**A target electron affinity among sheets that contain magnesium**

Which of 8 sheets that contain magnesium has an electron affinity of 2.696 eV, within 0.030 eV? We calculate electron affinity for one candidate at a time, at the LDA level with VASP.

The table below lists the mean nearest-neighbour distance of each candidate, known from earlier calculations.

```
candidate	mean nearest-neighbour distance (Å)
Mg4I3Br5	2.698
MgI2	2.879
MgCl2	2.467
MgPb2O3	2.073
MgGe2O3	1.960
MgBr2	2.635
Mg4IBr7	2.656
Mg4I5Br3	2.743
```

Within sheets that contain magnesium, previous results link a larger mean nearest-neighbour distance mostly to a larger electron affinity. The next candidate is chosen with this in mind.

Starting with MgGe2O3 yields 2.460 eV. Next is MgCl2, whose mean nearest-neighbour distance of 2.467 Å is larger. Its result is 2.279 eV. With MgCl2, the rule of thumb based on mean nearest-neighbour distance fails, and the result moves away from the target. The search continues. Since the value is too low, MgI2 is tried next, having a larger mean nearest-neighbour distance of 2.879 Å. It yields 2.966 eV. Linear estimation from the latest pair suggests a mean nearest-neighbour distance near 2.717 Å, so Mg4I3Br5 (2.698 Å) is next, yielding 2.697 eV. This identifies the crystal sought, which concludes the search.